## The mean nearest-neighbour distance of crystals of space group P2: locating a chosen value

Here 11 crystals of space group P2 are searched for a mean nearest-neighbour distance of 2.0169 Å, within 0.0300 Å, with one candidate at a time calculated by MACE-MPA-0 in MACE.

Already known for each candidate is the mean atomic mass, given in the following table.

| candidate | mean atomic mass (u) |
|---|---|
| MgTa2SiO8 | 45.2 |
| Si2GeSn3O12 | 37.6 |
| Hf3SnS8 | 75.9 |
| NiCu3Ir4 | 127.3 |
| Hf3SnO8 | 65.2 |
| TaNbAl2O8 | 38.0 |
| ZrTiSi2Ge2 | 56.8 |
| Si4GeSn3 | 67.6 |
| Hf3SnSe8 | 107.2 |
| La2TaNbO8 | 56.6 |
| HfSiO4 | 45.1 |

Earlier results for crystals of space group P2 show that those with a higher mean atomic mass mostly have a larger mean nearest-neighbour distance, which guides the choice among these candidates.

To begin with, MgTa2SiO8 is calculated and yields 1.8743 Å.

Too low a result calls for a higher mean atomic mass, and La2TaNbO8, with 56.6 u, gives 2.0164 Å.

The crystal thus meets the target within the tolerance, and the search ended.